# Tuning the strain normal to the plane of TiNbVMoSi4 (Pmm2) by biaxial strain in the (010) plane

This section records a search for the biaxial strain in the (010) plane at which the strain normal to the plane of TiNbVMoSi4 (Pmm2) equals 1.432 % to within 0.200 %. All runs used PBEsol in VASP 6.6.1. I can only run the calculation at the following settings: -2.4, -1.2, +1.2 and +2.4 %.

I started at +1.2 %, which gives -1.111 %.

So far the value is too low. Since a crystal that is stretched in a plane usually gets thinner across it, I moved to -2.4 %, which gives 2.060 %.

Taking the last two runs and joining them by a straight line gives about -1.7 % for the target. Running -1.2 %, the closest available, gives 1.057 %.

I stopped without a setting that matches. The target, 1.432 %, falls between the results at -2.4 % and -1.2 %, which are adjacent, and neither is close enough. The nearest result belongs to -1.2 % and is 1.057 %. Joining the two results by a straight line, I estimate that 1.432 % would be reached at about -1.6 %.

The table below records every run, in the order in which I performed them.

| strain (%) | normal strain (%) |
|---|---|
| 1.2 | -1.111 |
| -2.4 | 2.060 |
| -1.2 | 1.057 |